Value of the biaxial strain in the (110) plane for a chosen volume per atom in GaN (zinc blende)

The task is to find the biaxial strain in the (110) plane at which GaN (zinc blende) has a volume per atom of 11.22 Å³, within 0.03 Å³, using Tersoff in LAMMPS. Calculations are available only at the following settings: -2.4, -1.2, 0, +1.2 and +2.4 %.

The first run, at +2.4 %, gives 11.72 Å³.

The value so far is too high. Since stretching a crystal usually gives it more volume, the next run uses 0 %, which gives 11.38 Å³.

Drawing a straight line through the last two results puts the target near -1.1 %. At -1.2 %, the nearest setting, the value is 11.21 Å³.

The target of 11.22 Å³ is thus met within the tolerance, and the search stops here.